This entry records a search over strain along [110] under uniaxial stress for ScN (rock salt). The target is a volume per atom of 11.47 Å³, within 0.01 Å³, and each run is a SevenNet-l3i5 calculation in SevenNet. The available runs cover -2.4, -1.6, -0.8 and 0 % and nothing in between.

The run at −2.4 % comes out at 11.32 Å³. At this point the value was too low, and it is known that stretching a crystal usually gives it more volume. Following that, I tried −0.8 %, which gave 11.42 Å³.

By a linear estimate from the last two runs, the target lies near 0.00 %. I run the closest available setting, 0 %, and get 11.47 Å³. This result meets the target within the tolerance, and three runs were enough.